Worked exercise: using rev-vdW-DF2 in Quantum ESPRESSO 7.5, determine the pressure for which the Fermi velocity of GaBPN (P3m1) equals 11.79 ×10⁵ m/s to within 0.03 ×10⁵ m/s. Only the settings 0, 2, 4 and 6 GPa can be computed. Intermediate values are not available.

The first run, at 0 GPa, gives 11.56 ×10⁵ m/s.

With the first run made at a limit of the range and its value too low, settings on only one side are left for consideration. 2 GPa is selected next. The result is 11.73 ×10⁵ m/s.

We moved in the right direction but fell short, and the next run is therefore at 4 GPa. It yields 11.86 ×10⁵ m/s.

The neighbouring settings 2 GPa and 4 GPa give results on either side of the target of 11.79 ×10⁵ m/s, and neither is within the tolerance. Of the two, 2 GPa comes closer, with 11.73 ×10⁵ m/s. If the result varied linearly between them, the target would be reached at about 2.9 GPa.

The table that follows lists each run in turn, in the order in which it was made.

```
pressure (GPa)  mean Fermi velocity (×10⁵ m/s)
0                                        11.56
2                                        11.73
4                                        11.86
```